Finding a crystal with a target minimum direct gap among crystals that contain gallium

Among 12 crystals that contain gallium, we want one with a minimum direct gap of 0.99 eV, give or take 0.05 eV. The calculations use LDA in CP2K 2026.2 and treat one candidate per run.

Earlier calculations have already provided the volume per atom of these candidates. They are listed here.

| candidate | volume per atom (Å³) |
|---|---|
| GaInBP3 (Imm2) | 18.132 |
| Ga3AlAs4 (Cm) | 22.233 |
| Ga2InBiO6 (P-3m1) | 12.269 |
| GaBAs2 (I-42d) | 17.187 |
| Ga2InAs2P (I-4m2) | 23.024 |
| AlGa4As5 (I-4) | 22.235 |
| AlGa3Sb4 (P-4m2) | 27.928 |
| Y2GaN3 (P3m1) | 15.349 |
| Al2GaAs3 (P3m1) | 22.289 |
| GaAlSb2 (Cm) | 28.073 |
| ScAlGaN3 (Cm) | 11.702 |
| GaInSeS2 (Cmc2_1) | 22.485 |

Among crystals that contain gallium, a larger volume per atom has mostly gone with a smaller minimum direct gap in earlier results, and the search uses this to choose the next candidate.

Our first calculation, for Ga3AlAs4, gives a minimum direct gap of 0.63 eV. Since the value is too low, we pick GaInBP3, whose volume per atom is smaller at 18.132 Å³. The calculation gives 0.29 eV. The result for GaInBP3 does not follow the rule of thumb and moves away from the target. We keep in mind that the volume per atom is not the only factor and go on. Since the value is too low, we pick Ga2InBiO6, whose volume per atom is smaller at 12.269 Å³. The calculation gives 1.69 eV. A linear estimate based on the last two results points to a volume per atom of about 15.201 Å³. The nearest candidate still available is Y2GaN3, with 15.349 Å³. It gives 1.52 eV. Too high, so we choose a larger volume per atom. The next candidate is GaBAs2 (17.187 Å³), which gives 0.98 eV. That settles it after five runs: this crystal is the one we were looking for.